Search over 11 crystals of space group Pm that contain sulfur for a mean nearest-neighbour distance of 2.609 Å, to within 0.010 Å. Calculations: r2SCAN+D3(BJ) in VASP, one crystal at a time.

The table gives the mean atomic mass of every candidate, already known before the search.

```
candidate       mean atomic mass (u)
Bi4S4I3Cl                     115.03
Bi4SeS3Cl4                     96.07
Hf2TeSeS2                     104.61
Nb2W2Te2SeS5                   87.33
WSeS                           98.29
ReMoS4                         68.40
W3MoTe2SeS5                    95.16
NbW3Se7S                      102.44
NbWSe2S2                       83.13
ZrTiS6                         41.43
Al5Ga3Te3Se3S2                 64.24
```

Within crystals of space group Pm that contain sulfur, earlier results suggest that a higher mean atomic mass mostly means a larger mean nearest-neighbour distance. Candidates picked with that in mind.

For NbW3Se7S, taken first, the calculated mean nearest-neighbour distance is 2.537 Å. Too low, so next a crystal with a higher mean atomic mass: Bi4S4I3Cl (mean atomic mass 115.03 u), which gives 2.773 Å. A straight line through the last two results puts the target at a mean atomic mass of about 106.28 u. Nearest of those left is Hf2TeSeS2, at 104.61 u, and it gives 2.610 Å. This crystal meets the target of 2.609 Å. Search ended after three runs.